Finding the pressure at which FeC5O5 (C2/c) reaches a target band gap

We look for the pressure at which FeC5O5 (C2/c) has a band gap of 3.478 eV. A difference of 0.005 eV is allowed. The runs use LDA in GPAW. Before these calculations, all structures had been relaxed with HSE06+D3. The available settings are 0, 0.5, 1 and 1.5 GPa. Runs at any other setting are not possible.

We begin with 0 GPa and obtain 3.576 eV. The first run already sat at an end of the range and came out too high. So the search can only move in one direction. We try 0.5 GPa next. It gives 3.530 eV. We draw a straight line through the last two results. It meets the target near 1.07 GPa. We run at 1 GPa, the closest setting, and get 3.500 eV. A straight line through the last two runs reaches the target at about 1.37 GPa. The nearest available setting is 1.5 GPa. It gives 3.476 eV. The value matches 3.478 eV within the tolerance, and no further run is needed.